You wanted to know at which isotropic strain C (P-3m1) has a pressure of 5.1 GPa, to within 0.5 GPa. I ran r2SCAN+rVV10 in the unnamed plane-wave code at several settings to find out. For the setting itself, the options are limited to -1.89, +0.57, +1.49 and +2.05 %.

First I tried +1.49 % and got -3.3 GPa. With the current value too low, and given that compressing the lattice raises the pressure, the sensible next step was -1.89 %. It produced 5.0 GPa. With that, the target of 5.1 GPa is met within the tolerance, and the search is done.